Adjusting biaxial strain in the (110) plane to reach a target mean nearest-neighbour distance for TiSiC2 (P-4m2)

Calculations with PBEsol in VASP 6.6.1 are used to find the biaxial strain in the (110) plane that gives TiSiC2 (P-4m2) a mean nearest-neighbour distance of 1.9290 Å, with a tolerance of 0.0007 Å. Runs are available at -2.4, -1.6, -0.8 and 0 % and at no intermediate or further settings.

The first calculation is done at -1.6 % and gives 1.9305 Å.

The result so far is too high. Since stretching a crystal usually moves its atoms apart, the next run used -2.4 %, which gave 1.9271 Å. Neither -2.4 % nor -1.6 % gives a result within the tolerance, although 1.9290 Å lies between the two, and no setting lies between them. Of the two, -1.6 % is closer, with 1.9305 Å. A linear estimate puts the target at about -1.95 %.